Target minimum direct gap among crystals of three elements

Target: a minimum direct gap of 1.40 eV within 0.05 eV, among 8 crystals of three elements. Each candidate is calculated in turn with RPBE+D3 in PySCF. Before these calculations, each structure was relaxed with PBEsol. The mean atomic mass of each candidate is already known:

```
candidate  structure  mean atomic mass (u)
InAlSb2        P-4m2                 96.33
InAlSb2        F-43m                 96.33
Sr3SbCl3       Pm-3m                 70.14
Sr3AsCl3       Pm-3m                 63.45
InAlN2          P3m1                 42.45
In2AsP         P-4m2                 83.88
Sr3PCl3        Pm-3m                 57.17
Ga2AsP         P-4m2                 61.34
```

In earlier results for crystals of three elements, the minimum direct gap is mostly smaller where the mean atomic mass is higher. Candidates are chosen accordingly.

Sr3AsCl3 comes first and gives 1.95 eV.

To bring the value down, In2AsP with a higher mean atomic mass (83.88 u) is calculated next: 0.22 eV.

A straight line through the last two points calls for a mean atomic mass of about 69.95 u. Sr3SbCl3, whose mean atomic mass is 70.14 u, comes nearest and gives 1.89 eV.

Mean atomic mass of the wanted crystal, as inferred from the results and the search rule: between 70.14 u and 83.88 u. No untried candidate lies in this range, so the search stops here. The closest value, 1.89 eV, belongs to Sr3SbCl3.